The aim is to find the biaxial strain in the (0001) plane that brings the density of Ge2Sb2Te5 (P-3m1) to 6.351 g/cm³, within 0.009 g/cm³. We answer this with rev-vdW-DF2 in VASP. The available settings are limited to -1, 0, +1 and +2 %.

A first run at +2 % gives a value of 6.162 g/cm³. We know that stretching a crystal usually lowers its density. As the present value is too low, the search continues with 0 % and obtains 6.284 g/cm³. The last two runs define a straight line that meets the target at about -1.1 %. We therefore calculate at -1 %, the nearest option, which gives 6.347 g/cm³. The result meets the target of 6.351 g/cm³ within the tolerance, so the search stops after three runs.